A target ionisation energy among films that contain sodium

Calculations with LDA in Quantum ESPRESSO are made, candidate by candidate, to find which of 10 films that contain sodium reaches an ionisation energy of 4.3 eV within 0.1 eV.

Listed below is the band gap of every candidate, as known from earlier calculations.

```
candidate        crystal structure                     film  band gap (eV)
NaNbO3(11-20)                  R3c                   10.8 Å          2.605
Cs2NaScF6(110)               Fm-3m                   12.1 Å          6.099
NaF(001)                 rock salt                    4.5 Å          5.839
KNa2AgH4(110)                    –  10 Å, Ag at the surface          0.961
Na2Te(111)            antifluorite                   12.3 Å          2.120
Na2YTlF8(11-20)                  –   8 Å, Tl at the surface          3.454
Na2YSbF8(11-20)                  –   8 Å, Sb at the surface          4.721
NaYF4(11-20)                     –    8 Å, Y at the surface          6.112
NaLiNb2O6(0001)                  –   9 Å, Na at the surface          4.030
Na2SO4(010)                   Fddd                    7.1 Å          4.444
```

The choice is guided by earlier results for films that contain sodium, in which a larger band gap mostly came with a higher ionisation energy. The search starts with Cs2NaScF6(110), which gives 8.0 eV. As the last value lies above the target, KNa2AgH4(110), with a smaller band gap of 0.961 eV, follows. It yields 4.3 eV. This is the crystal that was looked for. The search is concluded after two runs.